## Finding the strain along [0001] under uniaxial stress that gives CoIr (R-3m) a set density

Find, with MACE-MPA-0 in MACE 0.3.16, the strain along [0001] under uniaxial stress that gives CoIr (R-3m) a density of 16.17 g/cm³ within 0.03 g/cm³. The available settings are -2.4, -1.2, 0, +1.2 and +2.4 %, and no others.

First, at 0 %, the result is 16.05 g/cm³. Value too low. Since stretching a crystal usually lowers its density, next: -1.2 %, giving 16.18 g/cm³. The target of 16.17 g/cm³ is met within the tolerance, and the search stops here.